The task is to determine the biaxial strain in the (100) plane that brings the density of RbK5S6 (Amm2) to 2.100 g/cm³ ± 0.005 g/cm³, by calculations with PBE in the unnamed plane-wave code. Runs can be performed at -4.5, -3, -1.5 and 0 % and at no other settings.

Run one is made at 0 % and gives 2.034 g/cm³. The value so far is too low. Since stretching a crystal usually lowers its density, the next setting is -3 %. It gives 2.102 g/cm³.

The target was 2.100 g/cm³. This result is within the tolerance, so no further run is needed. Exactly 2.100 g/cm³ would correspond, by interpolation, to about -2.91 %.